**Maximum atomic spin moment among crystals of space group I4/mmm**

Out of 14 crystals of space group I4/mmm, we want the one with a maximum atomic spin moment of 0.66 μB, within 0.10 μB. Calculations use LDA in Quantum ESPRESSO and treat one candidate at a time. Keep in mind that the geometries come from a PBE relaxation carried out beforehand. Earlier calculations give the density of states near the Fermi level of each candidate, as listed in the table below.

```
candidate	DOS within 0.2 eV of the Fermi level (states/eV per atom)
MnAu2	0.35
Ni2Pt	1.71
Al2Co2Pt	0.97
Mn2Ni	1.72
Co2Pd	0.93
Al2Co2Cu	0.79
MnPt4	1.31
FeNi2	0.89
FeCo2	0.82
MnNi4	1.81
Fe2Ni	0.83
Co2Ir	1.43
BaMnSb2	0.93
CaMnSb2	0.71
```

Previous results for crystals of space group I4/mmm indicate that the maximum atomic spin moment is mostly smaller when the density of states near the Fermi level is higher. That helps us choose among the candidates. For CaMnSb2, the first crystal we calculate, the maximum atomic spin moment is 3.23 μB. That is too high, so the next candidate has a higher density of states near the Fermi level: Mn2Ni, with 1.72 states/eV per atom. It gives 0.05 μB. From the last two results, a linear estimate gives a density of states near the Fermi level of about 1.53 states/eV per atom. Among the crystals not yet calculated, Co2Ir is closest with 1.43 states/eV per atom. Its result is 1.57 μB. A linear estimate from the last two points suggests a density of states near the Fermi level near 1.60 states/eV per atom. The closest remaining candidate is Ni2Pt, at 1.71 states/eV per atom, which gives 0.72 μB. So this is the crystal we were looking for.